This search seeks the biaxial strain in the (0001) plane for which C (R-3m) has a mean nearest-neighbour distance of 1.3956 Å, with a tolerance of 0.0030 Å. Each run is an LDA calculation performed in CP2K 2026.2. Within this study, a crystal can be evaluated at -2.4, -1.2, 0, +1.2 and +2.4 % only.

The first run, at -2.4 %, gives 1.3778 Å.

So far the value is too low. It is known that stretching a crystal usually moves its atoms apart. The search therefore moves to 0 %, and the result is 1.4118 Å.

A straight line through the last two results reaches the target at about -1.1 %. The nearest available setting, -1.2 %, gives 1.3948 Å.

This value satisfies the tolerance, and the search therefore ends.

The complete set of runs, arranged in the order in which they were made, is given in the table below.

```
strain (%)  mean nearest-neighbour distance (Å)
-2.4                                     1.3778
0                                        1.4118
-1.2                                     1.3948
```